**Determination of the pressure that yields a prescribed density in ZrP (rock salt)**

The aim is a density of 5.58 g/cm³ for ZrP (rock salt), with a tolerance of 0.01 g/cm³. The required pressure is located by a series of r2SCAN calculations in VASP. The settings considered here are restricted to 0, 2.5, 5 and 7.5 GPa.

At 5 GPa, a value of 5.67 g/cm³ is obtained. It is known that pressure raises the density. With the current value too high, the calculation was therefore repeated at 2.5 GPa, which yielded 5.58 g/cm³. With this value, the target of 5.58 g/cm³ is met within the tolerance, so the search was ended after two runs.